Worked solution: matching the band gap of ZnCdCl4 (single layer) by choice of biaxial strain in its plane

The task is to find the biaxial strain in its plane that brings the band gap of ZnCdCl4 (single layer) to 3.925 eV within 0.005 eV. I use PBEsol+SOC in FLEUR for each run. I did not relax the structures again, as this had been done beforehand with PBE. Runs are only possible at 0, +0.5, +1 and +2 %.

A first run at 0 % yields 3.945 eV. Starting from the extreme setting gave a value that is too high, so I move inward to +0.5 %. The result is 3.922 eV. That is close enough to the target of 3.925 eV, and I stop.